## Selecting from crystals that contain germanium by maximum zone-centre phonon frequency without LO shift

Question: which of 9 crystals that contain germanium has a maximum zone-centre phonon frequency without LO shift of 263.1 cm⁻¹, within 20.0 cm⁻¹? The maximum zone-centre phonon frequency without LO shift is calculated one candidate at a time with SevenNet-l3i5 in SevenNet 0.13.0. Candidates with their known mean atomic mass:

```
candidate	structure	mean atomic mass (u)
K2Ge2CS	P3m1	44.6
Si2Ge3Sn	P3m1	65.5
MoGe2	I4/mmm	80.4
Pd4Si3Ge	Pm	72.8
Ti2CdGeO6	R3	37.7
Si7Ge5	P3m1	46.6
VFeNiGe	F-43m	59.5
Zr3GeO8	P4/mmm	39.5
Ni3PdSi2Ge2	Pm	60.5
```

Earlier results for crystals that contain germanium show that those with a higher mean atomic mass mostly have a lower maximum zone-centre phonon frequency without LO shift. This guides the choice of the next candidate.

Starting with Si7Ge5: 440.8 cm⁻¹. Too high. Si2Ge3Sn, whose mean atomic mass is 65.5 u, is higher in mean atomic mass and gives 332.4 cm⁻¹. Drawing a straight line through the last two results gives about 77.6 u for the mean atomic mass. Of those left, MoGe2 (80.4 u) is nearest: 263.2 cm⁻¹. This crystal is the one that was looked for, and the search ends.